Target: a density of 10.11 g/cm³ ± 0.03 g/cm³ for PdPtSi2 (Pmn2_1). Runs with r2SCAN in VASP 6.6.1 vary the pressure until the target is met. Runs are possible only at 0, 3, 6 and 12 GPa.

The first run, at 6 GPa, gives 10.25 g/cm³.

With the value too high, the search turns to 0 GPa, because pressure raises the density. The run gives 9.93 g/cm³.

A straight line through the last two results puts the target at roughly 3.4 GPa. At 3 GPa, the nearest setting available, the value is 10.10 g/cm³.

That is within the tolerance. The search ends after three runs.

This table collects the runs described above and keeps their original order.

```
pressure (GPa)  density (g/cm³)
6                         10.25
0                          9.93
3                         10.10
```